Question: which of 8 films that contain silicon reaches an ionisation energy of 4.8 eV, within 0.2 eV? Candidates are taken one by one and calculated with HSE06 in VASP. Before these calculations, the structures had been relaxed with r2SCAN. Here are the band gaps of all candidates, taken from earlier calculations.

```
candidate       crystal structure              film  band gap (eV)
ZnSiO3(11-20)                 R3m             7.8 Å          4.615
CdSiSbN(11-20)               P3m1             7.8 Å          1.778
Mg2Si(110)           antifluorite             6.7 Å          0.294
Si2GeN4(010)               P2_1/m             7.4 Å          2.267
HfSiO4(100)               P-42_1m             6.7 Å          5.144
Ba2Si(111)           antifluorite            13.9 Å          0.541
SiC(10-10)               wurtzite  16.0 Å, H-capped          3.481
CrSi2(0001)                P6_422            10.5 Å          0.455
```

The choice is guided by a trend seen earlier for films that contain silicon. Those with a larger band gap mostly show a higher ionisation energy. The search begins with Ba2Si(111), whose ionisation energy is 2.2 eV. Below the target. Next is Si2GeN4(010), with a band gap of 2.267 eV, which is larger. The calculation gives 6.6 eV. The linear estimate from the last two results is a band gap of about 1.561 eV. The closest remaining candidate is CdSiSbN(11-20) (1.778 eV). It gives 5.2 eV. No crystal was found. Over three runs, the results narrowed the expected band gap to the range from 0.541 eV to 1.778 eV, and the rule used for the search points to the same range. None of the remaining candidates has a band gap there. CdSiSbN(11-20) came closest, with 5.2 eV.